For KTaO3 (cubic perovskite), the biaxial strain in the (001) plane is sought at which the mean nearest-neighbour distance comes to 2.10 Å within 0.01 Å. The runs use r2SCAN in GPAW. Calculations are available only at the following settings: -3.6, -2.4, -1.2 and 0 %.

The first run, at 0 %, gives 2.16 Å. The result is too high, and because stretching a crystal usually moves its atoms apart, the next setting is -1.2 %. It yields 2.14 Å. A straight line through the two latest runs gives about -3.6 %. Rounded to the nearest setting, -3.6 %, the run yields 2.10 Å. The value falls inside the tolerance around the target, 2.10 Å, and the search ends.